## Biaxial strain in the (100) plane needed for a chosen mean nearest-neighbour distance in Si5GeN8 (I-4)

Which biaxial strain in the (100) plane brings the mean nearest-neighbour distance of Si5GeN8 (I-4) to 1.7796 Å within 0.0010 Å? Runs with PET-OMat-S in UPET answer this. We can only run the calculations at 0, +1.5, +3 and +4.5 %.

At 0 %, the first run gives 1.7581 Å.

So far the result is too low. We know that stretching a crystal usually moves its atoms apart. This points to +1.5 %, which gives 1.7649 Å.

A straight line through the last two runs reaches the target near +4.7 %. The closest available setting is +4.5 %, which gives 1.7800 Å.

The result meets the tolerance. We stop here.